## Selection of crystals of space group P-4m2 by Debye temperature

This search looked among 12 crystals of space group P-4m2 for one with a Debye temperature of 333.1 K, within 20.0 K. Candidates were calculated one after another using AM05 in SIESTA. Before the search, the mean nearest-neighbour distance of each candidate was already known from earlier calculations:

| candidate | mean nearest-neighbour distance (Å) |
|---|---|
| GaBP2 | 2.1139 |
| Cd2SeS | 2.5554 |
| GaBN2 | 1.7076 |
| Mg2SeS | 2.5109 |
| NaLiHgTe2 | 2.8956 |
| Al2SbP | 2.4864 |
| Al4AsP3 | 2.3947 |
| Ga2SbP | 2.4800 |
| Zn2SeS | 2.3605 |
| CuAgBr2 | 2.5184 |
| YGaN2 | 2.0770 |
| Hg2SeS | 2.6105 |

Earlier results for crystals of space group P-4m2 showed that those with a larger mean nearest-neighbour distance mostly had a lower Debye temperature. This guided the choice of candidates.

The search began with Cd2SeS, whose Debye temperature came out as 200.8 K.

The value fell short of the target, so the search moved to a smaller mean nearest-neighbour distance, taking Al4AsP3 (2.3947 Å). It gave 486.6 K.

From the last two results, a straight line pointed to a mean nearest-neighbour distance of about 2.4810 Å. The remaining crystal closest to this was Ga2SbP, with 2.4800 Å. Its result was 319.4 K.

The value was within the tolerance, so this crystal was taken as the result of the search.